We sought to identify which of 9 films that contain platinum has a surface energy of 2.3 J/m², to within 0.1 J/m², by calculating the surface energy of one candidate at a time with MEAM in LAMMPS.

For reference, the previously calculated mean nearest-neighbour distance of each candidate is given in the table.

| candidate | crystal structure | film | mean nearest-neighbour distance (Å) |
|---|---|---|---|
| Ni3Pt(100) | C2/m | 4.2 Å | 2.48 |
| Cu5Pt(100) | C2/m | 5.2 Å | 2.53 |
| Cu4Pt(001) | Immm | 13.0 Å | 2.53 |
| AlPt(110) | CsCl type | 6.5 Å | 2.62 |
| Cu2Pt(100) | C2/m | 11.9 Å | 2.55 |
| TiPt3(111) | Cu3Au type | 9.0 Å | 2.77 |
| CuPt(10-11) | R-3m | 6.9 Å | 2.57 |
| VPt3(111) | Cu3Au type | 6.8 Å | 2.69 |
| CoPt3(111) | Cu3Au type | 11.1 Å | 2.68 |

For films that contain platinum, previous calculations indicate that those with a larger mean nearest-neighbour distance mostly also have a higher surface energy, and the next candidate was chosen on this basis. The search started with CoPt3(111), yielding 1.9 J/m². With the result below the target, the search moved to TiPt3(111), whose mean nearest-neighbour distance is larger at 2.77 Å, and obtained 2.2 J/m². As the value lies within the tolerance, this is the crystal sought, found after two runs.